# A target effective electron mass among crystals that contain tellurium

To find which of 8 crystals that contain tellurium reaches an effective electron mass of 0.51 mₑ within 0.02 mₑ, the candidates are calculated one by one with LDA in VASP 6.6.1. The crystal structures had been relaxed beforehand with rev-vdW-DF2. Listed in the following table is the band gap of each candidate, as obtained in earlier calculations.

```
candidate           band gap (eV)
GeSnBi4Te8 (C2/m)           0.339
Ge2Bi3SbTe8 (Pm)            0.381
MoTeSe (Cm)                 0.554
W2Te3Se (P-6m2)             0.498
Sc2Ge2Te5 (P-3m1)           0.617
W3MoTeSe7 (P3m1)            0.689
Ge4Te2SeS (P2_1/m)          0.323
GeBiSbTe4 (P2_1/m)          0.316
```

As earlier results for crystals that contain tellurium show, those with a larger band gap tend to have a larger effective electron mass, which serves as a guide in choosing candidates.

For Ge2Bi3SbTe8, the first candidate, the effective electron mass comes out as 0.12 mₑ. To bring the value up, the next candidate is Sc2Ge2Te5, whose band gap is larger at 0.617 eV. The result is 0.50 mₑ. With this result inside the tolerance, the search among crystals ends after two runs.